Adjusting biaxial strain in the (001) plane to reach a target mean nearest-neighbour distance in ZnO2 (Pa-3)

The aim is to find the biaxial strain in the (001) plane that brings the mean nearest-neighbour distance of ZnO2 (Pa-3) to 1.6788 Å, within a tolerance of 0.0005 Å. The calculations are carried out with AM05 in SIESTA. No settings other than 0, +1, +2 and +3 % could be computed in this series.

At 0 %, the result was 1.6895 Å. Because the first run was made at the extreme setting and its result was too high, the search can proceed in one direction only. The run at +2 % followed and gave 1.6823 Å.

According to a linear estimate based on the last two runs, the target lies at about +3.0 %. The nearest possible setting is +3 %, and it gave 1.6786 Å. This result falls within the accepted tolerance around the target of 1.6788 Å. No further setting was tested.